**The share of Si replaced by Al at which ZrTi3Si4 (Pm) attains a chosen lattice parameter a**

We next determine the share of Si replaced by Al that gives ZrTi3Si4 (Pm) a lattice parameter a of 5.087 Å, within 0.002 Å, through a series of PET-OMAD-S calculations in UPET 0.3.1. Runs are available at 0, 3.12, 6.25 and 12.5 % and at no other settings.

Our first calculation was done at 6.25 %. It yields 5.070 Å.

That falls short of the target. To find out which way the setting should move, we ran a second calculation at 12.5 %, which gives 5.086 Å.

That result lies within the tolerance, and no further runs were needed. The search took two runs in total.